Target: a mean nearest-neighbour distance of 2.2203 Å for Na5CoSO2 (P4/mmm), within 0.0006 Å. The setting varied is biaxial strain in the (001) plane, and the mean nearest-neighbour distance is calculated with MACE-MPA-0 using MACE. Runs are available only at -1.5, -1, -0.5 and 0 %.

At 0 %, the starting point, the result is 2.2321 Å. The value so far is too high. Since stretching a crystal usually moves its atoms apart, the next run moves to -1 %, which gives 2.2241 Å.

A straight line through the last two runs reaches the target at about -1.48 %. The nearest available setting is -1.5 %, which gives 2.2201 Å. Since this is within tolerance, the search ends after three runs.